# Search of crystals that contain barium for a set value of formation energy

Among 12 crystals that contain barium, one with a formation energy of −1.425 eV/atom is wanted, to within 0.100 eV/atom. The formation energy is obtained for each candidate in turn with MACE-MPA-0, using MACE 0.3.16.

Values of the volume per atom for all candidates, obtained in earlier calculations, are collected in the table below.

```
candidate          structure  volume per atom (Å³)
BaNaHfNbO6             F-43m                13.941
BaSn2PbO6              Fm-3m                14.295
BaSrCuTeO2              P4mm                21.159
Ba3ZnO                 Pm-3m                33.339
BaSrZrHfO6               I-4                14.664
BaSrScNbO6                R3                14.052
BaSn                    Cmcm                39.644
BaPdSiGe2               I4mm                21.670
BaTiSe3     cubic perovskite                25.912
Ba2NbBiO6               I4/m                16.419
BaIn2SbP              P6_3mc                32.958
BaLi4Se2I2            P4/mmm                30.811
```

Earlier results for crystals that contain barium show that those with a larger volume per atom mostly have a higher formation energy. This trend, which holds for crystals that contain barium, guides the choice of candidates. The first candidate is BaNaHfNbO6, with a formation energy of −3.042 eV/atom. Since the result falls short of the target, BaTiSe3 is chosen next for its larger volume per atom of 25.912 Å³. Its value is −1.420 eV/atom. Being within the tolerance, this crystal satisfies the search, and no further candidates are examined.